The aim is the biaxial strain in the (0001) plane at which MgCd5Se3S3 (P3m1) has a density of 4.694 g/cm³, within 0.004 g/cm³. Runs with PBE in VASP are used to find it. The available settings are limited to -1.5, -1, -0.5 and 0 %.

At 0 %, the first result is 4.639 g/cm³. It is known that stretching a crystal usually lowers its density. The value so far being too low, -0.5 % was chosen next and gave 4.666 g/cm³. A linear estimate points to roughly -1.02 %, so the next run is at the nearest setting, -1 %. It gives 4.693 g/cm³. With 4.693 g/cm³ at -1 %, the target of 4.694 g/cm³ is met after three runs.